A band gap of 0.936 eV, within 0.100 eV, is the target. The 12 candidates are crystals of space group C2/c, and each is calculated individually with LDA in SIESTA 5.4.2. The structures were not relaxed at the level used here. They were relaxed beforehand with r2SCAN. Each candidate's mean atomic mass is already available. The values are given below.

| candidate | mean atomic mass (u) |
|---|---|
| YGa2N3 | 45 |
| KFeSe2 | 63 |
| YSc2N3 | 37 |
| YAl2N3 | 31 |
| YIn2N3 | 60 |
| CaC2 | 21 |
| BiO2 | 80 |
| SiO2 | 20 |
| Sr2InPd2 | 101 |
| Ge2SnO6 | 40 |
| LiNbO3 | 30 |
| Ta2VC3 | 75 |

Earlier results for crystals of space group C2/c show that those with a higher mean atomic mass mostly have a smaller band gap. This guides the choice of candidates.

The search starts with Ta2VC3, which gives 0.000 eV.

Since the result is too low, YIn2N3 is chosen next for its lower mean atomic mass of 60 u. It yields 0.892 eV.

This crystal is therefore the one that was sought.